**Finding the strain along [100] under uniaxial stress at which ScInCdO4 (Imma) reaches a target volume per atom**

This section asks which strain along [100] under uniaxial stress gives ScInCdO4 (Imma) a volume per atom of 14.058 Å³, within 0.010 Å³, and answers it with MACE-MPA-0 calculations in MACE 0.3.16. Calculations can be done at -3, -1.5, 0, +1.5 and +3 % and at no other setting.

A first calculation at 0 % yields 13.949 Å³. It is known that stretching a crystal usually gives it more volume. With the current value too low, the search continues at +3 %, which yields 14.086 Å³. The target lies between the results at 0 % and +3 %, so the next run is at +1.5 %, between them. It gives 14.018 Å³. The results for the adjacent settings +1.5 % and +3 % enclose 14.058 Å³, yet each lies outside the tolerance. The closest result belongs to +3 % and amounts to 14.086 Å³. Joining the two results by a straight line gives an estimate of about +2.4 % for the target.